The goal is to find the biaxial strain in the (0001) plane at which the density of YBiTe3 (R3m) comes to 6.73 g/cm³, give or take 0.01 g/cm³. The tool for this is PBE+D3(BJ), run in VASP. Runs were possible at a fixed set of values, namely -0.8, 0, +0.8 and +1.6 %.

The search begins at 0 %, which gives 6.82 g/cm³. So far the value is too high. Physics tells us that stretching a crystal usually lowers its density. That points the search toward +1.6 %. The run there gives 6.69 g/cm³.

By a linear estimate, the target lies near +1.11 %. The next run uses the closest setting, +0.8 %. It returns 6.75 g/cm³. The two neighbouring settings +0.8 % and +1.6 % enclose the target of 6.73 g/cm³. Yet neither result lands within the tolerance. There is no setting in between to try. The best available is +0.8 %, at 6.75 g/cm³. A linear estimate places the target near +1.07 %.